Which of 11 crystals that contain antimony has a bulk modulus of 26.6 GPa, within 2.0 GPa? We answer this by calculating one candidate at a time with PBEsol in the unnamed code. The table below lists the volume per atom of each candidate, known from earlier calculations.

| candidate | structure | volume per atom (Å³) |
|---|---|---|
| Ba8Sb4H2O | I4/mmm | 32.851 |
| GaAlSb2 | P4/mmm | 23.079 |
| GaBSb2 | P3m1 | 22.750 |
| Na4Mg4Sb3P | Cm | 29.712 |
| Al2GaB3Sb6 | P3m1 | 23.035 |
| GaIn3Sb2P2 | Cmm2 | 28.260 |
| Ga4GeSb2Se | I-42m | 26.102 |
| AlGa3InSb5 | R3m | 29.875 |
| Al3Sb2As | P3m1 | 26.987 |
| Hf2Sb2O7 | Fd-3m | 13.289 |
| Ba2Sb | I4/mmm | 40.907 |

Earlier results for crystals that contain antimony show that those with a larger volume per atom mostly have a lower bulk modulus. This guides the choice of the next candidate.

We begin with GaIn3Sb2P2. Result: 55.0 GPa.

We are above the target and go to a larger volume per atom: the calculation for Ba8Sb4H2O, with a volume per atom of 32.851 Å³, yields 36.1 GPa.

The result is above the target. We therefore choose a candidate with a larger volume per atom, namely Ba2Sb (40.907 Å³), and obtain 25.5 GPa.

This crystal is therefore the one we were looking for, and the search ends after three runs.